# On the uniaxial strain along z required for a prescribed minimum direct gap of MgSe (rock salt)

At which uniaxial strain along z does the minimum direct gap of MgSe (rock salt) come to 3.68 eV, within 0.02 eV? This is determined from r2SCAN calculations carried out in the unnamed plane-wave code. Runs can be performed at -4.03, -1.5, -1.15, 0, +0.42 and +0.85 % and at no other settings.

Starting at 0 %, the calculation returns 3.44 eV.

This is below the target. To establish which way the value changes, a second run is made at +0.42 %, with the result 3.40 eV.

A linear estimate from the last two runs gives about -2.52 %. Since -1.5 % is the nearest available setting, it is used next, yielding 3.52 eV.

A straight line through the last two runs reaches the target at about -4.06 %. The nearest available setting, -4.03 %, gives 3.67 eV.

With this result inside the tolerance, the search ends.

A complete record of the runs described above, in the order in which they were made, is given in the following table.

| strain (%) | minimum direct gap (eV) |
|---|---|
| 0 | 3.44 |
| 0.42 | 3.40 |
| -1.5 | 3.52 |
| -4.03 | 3.67 |